We sought the crystal among 11 crystals that contain oxygen whose Debye temperature is 285.5 K, within 10.0 K. The Debye temperature was calculated for one candidate at a time with CHGNet 0.3.0 in the chgnet package.

Each candidate is listed below with its known mean atomic mass.

```
candidate         structure  mean atomic mass (u)
Al2CuO4              spinel                 25.93
HfTi2NbO8              C2/m                 41.26
AlCoAgO3               Imm2                 40.30
Ga2MoO6            P4_2/mnm                 36.82
GeO2                 rutile                 34.88
Ca2TiGeO6            P4/mmm                 29.66
CrWO6                 Fm-3m                 41.48
TaSO                   Cmmm                 76.34
MgZn4CdO6              P3m1                 41.19
BaRuO3     cubic perovskite                 57.28
MgFe2O4              spinel                 28.57
```

For crystals that contain oxygen, earlier results indicate that the Debye temperature is mostly lower where the mean atomic mass is higher. The choice of candidates follows this trend.

MgFe2O4 was calculated first and gave a Debye temperature of 472.9 K. The last result exceeded the target. We therefore moved to a higher mean atomic mass and calculated CrWO6 (41.48 u), obtaining 493.0 K. CrWO6 did not follow the rule of thumb, since its result lay further from the target. The mean atomic mass is thus only a partial guide. Since the value was above the target, we chose a crystal with a higher mean atomic mass. The choice was BaRuO3, at 57.28 u, which gave 395.9 K. A straight line through the last two results puts the target at a mean atomic mass of about 75.24 u. Of the remaining candidates, TaSO comes nearest, at 76.34 u, and it gave 281.2 K. It is therefore the crystal that was looked for. The search required four runs.